## Using the pressure to reach a target lattice parameter b for ZnGeN2 (Ima2)

Here we want to know what pressure brings the lattice parameter b of ZnGeN2 (Ima2) to 6.10 Å, within a tolerance of 0.06 Å. Each step is a calculation with PBEsol using Quantum ESPRESSO. In this tutorial, the only settings we can run are 0, 5, 10 and 15 GPa.

Our first try is at 0 GPa, and it gives 7.37 Å. So far the value is too high. Since pressure usually shortens the lattice parameters, the next setting should lie on the side this points to, so we try 10 GPa. It gives 6.58 Å.

A straight line through the last two runs reaches the target at about 16.1 GPa. The nearest available setting is 15 GPa, which gives 6.14 Å. We are now within the tolerance, which ends the search after three runs.

Here is a summary of all the runs, arranged in the order in which they were performed.

\begin{tabular}{lr}
\hline
pressure (GPa) & b (Å) \\
\hline
0 & 7.37 \\
10 & 6.58 \\
15 & 6.14 \\
\hline
\end{tabular}